A search over films that contain antimony for a target maximum atomic spin moment

Here is the question. Which of these 15 films that contain antimony has a maximum atomic spin moment of 0.71 μB, within 0.10 μB? We calculate the maximum atomic spin moment one candidate at a time, with PBEsol in the unnamed plane-wave code. The table below lists the density of states near the Fermi level for each candidate. These values come from earlier calculations.

```
candidate,crystal structure,film,DOS within 0.2 eV of the Fermi level (states/eV per atom)
PaPbSb(100),–,"9 Å, Pb at the surface",2.00
Y2Mn2AlSb(010),Amm2,7.9 Å,0.85
Ti2Cr2Sb3As(10-10),–,"14 Å, As at the surface",0.60
MnSb(11-20),–,"8 Å, Mn at the surface",0.66
Ba3Mn6Sb2P4(101),–,"11 Å, Sb at the surface",0.68
MnRhSb(110),half-Heusler,4.2 Å,0.75
Fe2SnSb3(010),–,"13 Å, Sn at the surface",0.63
MnPtSb2(11-20),–,"8 Å, Pt at the surface",0.63
MnCoSb4(110),P2/m,5.7 Å,0.56
TiCrSb2(10-10),P-3m1,7.0 Å,0.68
DyNiSb(110),half-Heusler,4.4 Å,2.52
Ti2Cr2Sb3P(10-10),–,"14 Å, P at the surface",0.63
Fe2Sb3As(010),–,"13 Å, As at the surface",0.63
Fe2Sb3P(010),–,"13 Å, P at the surface",0.58
TiMnSb2(11-20),–,"8 Å, Ti at the surface",0.84
```

We can lean on earlier results for films that contain antimony. In those, the maximum atomic spin moment is mostly larger where the density of states near the Fermi level is higher. So we pick candidates with that in mind.

We calculate TiMnSb2(11-20) first and get 2.91 μB.

Too high. We move to MnCoSb4(110), whose density of states near the Fermi level is lower at 0.56 states/eV per atom. That gives 0.40 μB.

We fell short. So we pick Ba3Mn6Sb2P4(101), which has a higher density of states near the Fermi level of 0.68 states/eV per atom. The result is 2.72 μB.

Fit a line through the two latest results. It suggests a density of states near the Fermi level of roughly 0.58 states/eV per atom. Among the rest, Fe2Sb3P(010) is closest with 0.58 states/eV per atom. That gives 0.67 μB.

This is close enough to 0.71 μB. So this crystal is the one we wanted.